## Which of the crystals that contain lead has the wanted mean nearest-neighbour distance?

Which crystal has a mean nearest-neighbour distance of 3.11 Å, within 0.04 Å? There are 14 crystals that contain lead to choose from. We calculate the mean nearest-neighbour distance for one at a time, with SevenNet-l3i5 in SevenNet. Each candidate comes with a known mean atomic mass, shown in the table.

| candidate | structure | mean atomic mass (u) |
|---|---|---|
| ZrPbBi2O6 | I-42m | 81.24 |
| CaTi2PbTeO5 | Amm2 | 55.06 |
| Pb6Se5S | C2/m | 139.18 |
| Nb6PbS16 | Amm2 | 55.55 |
| Cu5AgPb2 | Amm2 | 105.00 |
| Pb2TeSe | P4/nmm | 155.24 |
| SrSn2PbO6 | P4/mmm | 62.82 |
| Sr2TiPbO6 | P4mm | 52.63 |
| ZrTi2Pb3O9 | Pmm2 | 63.50 |
| TaPb2BiO6 | Pmm2 | 90.03 |
| CaTi2PbO6 | P4/mmm | 43.90 |
| BaSr2Pb3O9 | P4/mmm | 71.88 |
| CsPbCl3 | cubic perovskite | 89.29 |
| TiPbSeO2 | P4mm | 73.21 |

Among crystals that contain lead, a higher mean atomic mass mostly goes with a larger mean nearest-neighbour distance. This is known from earlier results, and it guides our choice.

The search begins with ZrPbBi2O6, which gives 2.25 Å. The result lies below the target. So we turn to Pb6Se5S, which has a higher mean atomic mass of 139.18 u. Its value is 3.06 Å. Fit a straight line to the last two results. The target then lies at a mean atomic mass of roughly 142.76 u. So we take Pb2TeSe, whose mean atomic mass is 155.24 u. It gives 3.11 Å. This matches the target of 3.11 Å, so this crystal is the answer.